The biaxial strain in the (0001) plane at which Si5Ge5Pb2 (P3m1) reaches a target strain normal to the plane

Calculations with MACE-MPA-0 in MACE 0.3.16 were used to find the biaxial strain in the (0001) plane at which Si5Ge5Pb2 (P3m1) has a strain normal to the plane of 1.2 %, within 0.1 %. Calculations are available only at -1.6, -0.8, +0.8 and +1.6 %.

The initial run at +0.8 % resulted in -0.5 %. So far the result is too low. It is known that a crystal that is stretched in a plane usually gets thinner across it. The search therefore moves to -0.8 %. There the value is 0.6 %. Drawing a straight line through the last two results gives about -1.67 % for the target. The closest setting available, -1.6 %, gave 1.2 %. This lies within the tolerance of the target value. No further runs are needed.